**Searching crystals of three elements for a chosen maximum zone-centre phonon frequency without LO shift**

Here we look for a crystal with a maximum zone-centre phonon frequency without LO shift of 376.89 cm⁻¹, within 10.00 cm⁻¹, among 13 crystals of three elements. One candidate at a time is calculated with r2SCAN using VASP.

Since the mean nearest-neighbour distance of each candidate was calculated earlier, we can list it right away:

| candidate | structure | mean nearest-neighbour distance (Å) |
|---|---|---|
| MgCr2S4 | spinel | 2.422 |
| Si3SnO8 | Pmmm | 1.800 |
| LuInN2 | I4_1/amd | 2.320 |
| TlAgTe | Pnma | 2.997 |
| HfMoN2 | P4/mmm | 2.205 |
| Cd3TeS2 | I-4m2 | 2.610 |
| Cr3GaO | Pm-3m | 2.064 |
| RbAu3Se2 | P-3m1 | 2.667 |
| ScInN2 | R-3m | 2.278 |
| Co3IrSi4 | R3 | 2.323 |
| Co2CuSn | Heusler | 2.545 |
| Al2InSb3 | I-4m2 | 2.708 |
| MgPtSb | half-Heusler | 2.723 |

Earlier results for crystals of three elements show that those with a larger mean nearest-neighbour distance mostly have a lower maximum zone-centre phonon frequency without LO shift. We can use this to guide the choice.

We begin with Cr3GaO. Its calculated maximum zone-centre phonon frequency without LO shift is 551.64 cm⁻¹. That is too high, so next is a crystal with a larger mean nearest-neighbour distance: Co3IrSi4, at 2.323 Å. It gives 439.12 cm⁻¹. Using a straight line through the two latest results, the estimate is a mean nearest-neighbour distance of about 2.466 Å. Of the candidates left, MgCr2S4 (2.422 Å) is closest, and its result is 383.51 cm⁻¹. This is the crystal we were looking for, so the search is finished.